This section searches 15 crystals of space group P4mm that contain nickel for one with a transverse speed of sound of 2.988 km/s. A deviation of 0.060 km/s is allowed. Each candidate is calculated separately with SevenNet-l3i5 in SevenNet 0.13.0.

For each candidate, the volume per atom is already known from earlier work. The table shows these values.

```
candidate   volume per atom (Å³)
Al3NiPtRh                   13.5
Al3NiIrRu                   13.2
CoNiPtRu3                   13.4
CoNiCu2                     11.3
MnFeCo3Ni3                  10.9
Ba2CoNiTe4                  29.5
MnFeNi9Pt                   11.4
Al3NiPtIr                   13.6
CoNiCu3Pt                   12.3
MnFeNi3Pt3                  13.2
Co3Ni3Cu2                   11.1
Co3Ni3Pt2                   12.1
Mn3CoNiPt                   13.2
Al3NiRhRu                   13.2
NiCu2Ir                     12.5
```

Among crystals of space group P4mm that contain nickel, a larger volume per atom mostly goes with a lower transverse speed of sound. This is known from earlier results. It helps us choose the next candidate. The search begins with CoNiCu2. Its transverse speed of sound is 2.813 km/s. The value lies below the target. A crystal with a smaller volume per atom is therefore next. This is MnFeCo3Ni3, at 10.9 Å³. The result is 3.017 km/s. The target of 2.988 km/s is met within the tolerance. The search over crystals took two runs.